## Screening of crystals that contain carbon for a target effective electron mass

Among 11 crystals that contain carbon, a crystal with an effective electron mass of 1.9 mₑ within 0.1 mₑ is sought. The effective electron mass is calculated for one candidate at a time, with PBEsol in GPAW. Structural relaxation had been carried out separately, with PBE, prior to these calculations. For each candidate, the band gap has been obtained in earlier calculations. The values are as follows.

```
candidate          band gap (eV)
Si2SnCO8 (C2)               2.79
Ge2CSO (Cc)                 1.54
GeSiC2 (P6_3mc)             1.77
Si7SnC8 (Pm)                1.45
HfTiSi8C10 (Cm)             0.94
Ti3CO8 (P3m1)               2.49
Si2GeCO8 (P3)               4.04
Rb4AuIrC4 (P-3m1)           0.55
ZnCO3 (R-3c)                3.48
Li2CO3 (C2/c)               5.03
SiSnC2 (P-4m2)              1.02
```

The choice is guided by earlier results for crystals that contain carbon, in which a larger band gap mostly came with a larger effective electron mass.

1. The effective electron mass of Si2SnCO8, taken first, comes out as 0.7 mₑ.
2. As the last value lies below the target, Li2CO3, with a larger band gap of 5.03 eV, follows. It yields 1.8 mₑ.

The result for Li2CO3, 1.8 mₑ, meets the target.